Target: a volume per atom of 12.66 Å³ for TiO (P-62m), within 0.10 Å³. Variable: share of Ti replaced by Zr. Method: MACE-MPA-0 in MACE 0.3.16. The calculations can be done at 0, 16.7, 50, 83.3 and 100 % and at no other setting.

The search begins at 16.7 %, with a result of 10.81 Å³.
The result is below the target. To find the direction, a second run is made at 0 %. Result: 10.30 Å³.
A straight line through the last two runs reaches the target at about 77 %. The nearest available setting is 83.3 %. It gives 12.62 Å³.
This lies within the tolerance. The search ends.

The table lists all runs described above, in the order they were made.

```
share replaced (%),volume per atom (Å³)
16.7,10.81
0,10.30
83.3,12.62
```